### A target lattice parameter a among crystals of space group P-43m that contain arsenic

Among 12 crystals of space group P-43m that contain arsenic, the task is to identify a crystal whose lattice parameter a equals 5.47 Å within 0.04 Å. Each candidate in turn is calculated with revTPSS in VASP 6.6.1.

Each candidate's mean atomic mass is known from the outset and is listed below.

<table>
<tr><th>candidate</th><th>mean atomic mass (u)</th></tr>
<tr><td>Nb4Fe4SbAs3</td><td>78.5</td></tr>
<tr><td>Al4SbAs3</td><td>56.8</td></tr>
<tr><td>Cu3AsS4</td><td>49.2</td></tr>
<tr><td>Ga3InAs4</td><td>78.0</td></tr>
<tr><td>Ga3AlAs4</td><td>67.0</td></tr>
<tr><td>Nb4Fe4Sb3As</td><td>86.3</td></tr>
<tr><td>AlB3As4</td><td>44.9</td></tr>
<tr><td>Sn3As4</td><td>93.7</td></tr>
<tr><td>In4As3P</td><td>89.4</td></tr>
<tr><td>In4SbAs3</td><td>100.7</td></tr>
<tr><td>Al3BAs4</td><td>48.9</td></tr>
<tr><td>Ge3As4</td><td>73.9</td></tr>
</table>

Among crystals of space group P-43m that contain arsenic, earlier results show that those with a higher mean atomic mass mostly also have a larger lattice parameter a. This trend guided the choice of candidates.

For AlB3As4, the first candidate, the lattice parameter a is 5.04 Å. With the result too low, Ga3AlAs4 is chosen next for its higher mean atomic mass of 67.0 u. It gives 5.67 Å. A straight line through the last two results puts the target at a mean atomic mass of about 60.0 u. Of the remaining candidates, Al4SbAs3 comes nearest, with 56.8 u, and it gives 5.81 Å. The result for Al4SbAs3 moved away from the target, contrary to the rule of thumb, which shows that the mean atomic mass is not the only factor. The search nevertheless continues. Since the result lies above the target, the next candidate should have a lower mean atomic mass. This is Al3BAs4, with 48.9 u, and its calculation gives 5.47 Å. This value meets the target within the tolerance, so this crystal is the one being looked for.